Calculations with PBEsol in VASP 6.6.1 are run on 9 crystals of space group P4/mmm that contain oxygen, one after the other, until one has a density of 7.5 g/cm³ within 0.1 g/cm³.

Known values of the mean atomic mass for all candidates:

```
candidate,mean atomic mass (u)
Sr2HfCrO6,50
Zn2AgH3O,37
TaAlSn2O6,54
KScZr2O6,36
La2MnSiO6,46
SrCaPb2O6,64
ZrTi2Pb3O9,64
Lu8Te3SO8,97
BaCoCO2,48
```

In earlier results for crystals of space group P4/mmm that contain oxygen, mean atomic mass and density mostly rise together. We pick candidates with this in mind.

The search begins with La2MnSiO6. The calculated density is 6.9 g/cm³. To bring the value up, a crystal with a higher mean atomic mass is chosen. This is TaAlSn2O6 (54 u), which gives 7.5 g/cm³. This crystal is the one that was looked for.